# Search over biaxial strain in the (0001) plane for a set volume per atom in LaMg2Te3F (P-6m2)

The question is at what biaxial strain in the (0001) plane the volume per atom of LaMg2Te3F (P-6m2) reaches 25.26 Å³, to within 0.04 Å³. It is answered by calculations with PBEsol in VASP. The set-up allows 0, +0.8, +1.6 and +2.4 % only, so any answer has to come from one of these.

At +2.4 % the calculation returns 25.54 Å³. Current result too high. Physically, stretching a crystal usually gives it more volume. That points towards +0.8 %, which returns 25.02 Å³.

Drawing a straight line through the last two points puts the target near +1.54 %. We run the nearest available setting, +1.6 %, and get 25.28 Å³. That is within the tolerance of the target, so the search stops here after three runs.

Full list of runs, earliest at the top:

```
strain (%)  volume per atom (Å³)
2.4                        25.54
0.8                        25.02
1.6                        25.28
```